This part concerns Al3InO6 (R3). Using PBE calculations in SIESTA, I search for the biaxial strain in the (0001) plane at which its minimum direct gap is 3.4 eV, give or take 0.1 eV. All structures were relaxed beforehand with PBEsol, and I kept them fixed for the calculations reported here. My runs are restricted to 0, +0.8, +1.6 and +2.4 %.

I started at 0 %, which gives 3.8 eV. Since the first value, taken at one end of the available settings, was too high, the remaining candidates all lie on a single side. Next comes +0.8 %, and it gives 3.7 eV. The change was in the right direction but too small. At +2.4 %, further along, the result is 3.4 eV. That is close enough to the target of 3.4 eV, and the search ends here.